A worked example: biaxial strain in the (0001) plane and the density of states near the Fermi level of NiPdGe (P3m1)

For NiPdGe (P3m1), we look for the biaxial strain in the (0001) plane that gives a density of states near the Fermi level of 0.473 states/eV per atom (within 0.006 states/eV per atom). Calculations with PBE in VASP 6.6.1 will tell us. We can only run the calculation at a fixed set of settings. These are -1.6, -0.8, 0, +0.8 and +1.6 %.

We start at 0 %. The result is 0.507 states/eV per atom. Too high. We need a second point to see which way the value moves. At +1.6 % it is 0.579 states/eV per atom. Draw a straight line through the last two runs. It reaches the target at about −0.76 %. The nearest available setting is −0.8 %. It gives 0.476 states/eV per atom. The result lies within the tolerance. The search is over after three runs.

Here is the full list of runs. The order is the order of calculation.

```
strain (%),DOS within 0.2 eV of the Fermi level (states/eV per atom)
0,0.507
1.6,0.579
-0.8,0.476
```